Target: a mean nearest-neighbour distance of 2.67 Å for CdTe (zinc blende), within 0.01 Å. Setting: share of Te replaced by Se. Method: PBEsol in VASP. Calculations are available only at 0, 25, 50, 75 and 100 %.

The search begins at 25 %, with a result of 2.72 Å. This is too high. One run does not show which way to go. A second run at 50 % gives 2.70 Å.

This moves toward the target but falls short. At 75 %, further on, the result is 2.67 Å. It matches the target of 2.67 Å within the tolerance. No further runs are needed.